There are 14 crystals of three elements to choose from, and the aim is an electronic permittivity of 4.625, within 0.300. Each candidate's electronic permittivity is computed separately at the r2SCAN level in the unnamed code. The table below lists the band gap of each candidate, taken from calculations carried out previously.

| candidate | structure | band gap (eV) |
|---|---|---|
| Be2SeS | P-4m2 | 3.0 |
| RbPF6 | R-3 | 8.6 |
| B2AsN | Cm | 2.2 |
| KNbO3 | R-3 | 4.4 |
| HfCdO3 | R-3 | 3.6 |
| BaSr5O6 | P-62m | 3.3 |
| ZnCN2 | R-3m | 2.5 |
| PbClF | P4/nmm | 3.9 |
| SnSeS | I2_12_12_1 | 2.0 |
| Al3BP4 | P-43m | 1.3 |
| HfSi5N8 | R-3m | 2.4 |
| CaSiF6 | Fm-3m | 8.3 |
| ScAl2N3 | P6_3mc | 3.6 |
| HfSiC2 | R3m | 1.6 |

In earlier results for crystals of three elements, the band gaps and electronic permittivities have mostly moved in opposite directions, a larger band gap usually meaning a lower electronic permittivity. The selection follows this pattern.

The calculation for BaSr5O6, the first candidate, yields 3.735. As the result falls short of the target, the next candidate should have a smaller band gap. ZnCN2, with 2.5 eV, yields 4.488. As the value lies within the tolerance of the target, this crystal is the one sought, found after two runs.